### Setting the mean nearest-neighbour distance of MoS2 (single layer) through the biaxial strain in its plane

Target: a mean nearest-neighbour distance of 2.404 Å for MoS2 (single layer), within 0.001 Å. The setting varied is biaxial strain in its plane, and each run is carried out with LDA in CP2K. Runs are possible at 0, +1.2, +2.4 and +3.6 % and at no other setting.

At 0 %, the initial run yields 2.386 Å. At this point the result is too low. It is known that stretching a crystal usually moves its atoms apart, so the search moves to +2.4 %, obtaining 2.403 Å. The result is close enough to 2.404 Å, and the search stops here after two runs.